Which biaxial strain in the (110) plane brings the volume per atom of Si (diamond) to 20.732 Å³, give or take 0.100 Å³? The calculations below, done with SCAN in GPAW, settle it. Settings other than -3, -1.5, 0, +1.5 and +3 % could not be run, so only those values are covered.

A first run at 0 % yields 20.059 Å³. Given that stretching a crystal usually gives it more volume and that the result is too low, +1.5 % is next. That run returned 20.527 Å³. Continuing in the same direction to +3 % gives 21.017 Å³. Neither +1.5 % nor +3 % gets within tolerance, although 20.732 Å³ lies between their results and no setting sits between them. Best of the two is +1.5 % with 20.527 Å³. Linear interpolation suggests the target corresponds to about +2.1 %.